Our question concerns Ga3In2As5 (C2): what share of As replaced by N brings its lattice parameter c to 8.1063 Å, give or take 0.1000 Å? To find out, we run PET-MAD-S 1.6 calculations in UPET. The calculations in this exercise can only be run at the following settings: 0, 40, 60, 80 and 100 %.

The first calculation, at 100 %, yields 7.3751 Å. Run one took an extreme setting and fell short. Settings on one side are all that is left. Trying 60 % gives 7.9181 Å. If we draw a straight line through the two most recent results, it meets the target near 46 %. We therefore run at 40 %, the closest setting we can use, and get 8.4044 Å. At this point the search stops without success: the settings 40 % and 60 % are adjacent, their results bracket the target of 8.1063 Å, and both lie outside the tolerance. The nearest result belongs to 60 % and is 7.9181 Å. A straight line through the two points crosses the target near 52 %.